At which biaxial strain in the (0001) plane does the density of states near the Fermi level of CuIr (WC type) reach 1.281 states/eV per atom, within 0.007 states/eV per atom? This is answered with PBE calculations in SIESTA 5.4.2. The available settings are limited to 0, +0.75, +1.5 and +2.25 %.

The search begins at +2.25 %, with a result of 1.330 states/eV per atom.

Run one sat at the edge of the available settings and came out too high. With one side left to search, +1.5 % is next. Result: 1.280 states/eV per atom. This meets the target. Result: +1.5 %, 1.280 states/eV per atom, after two runs.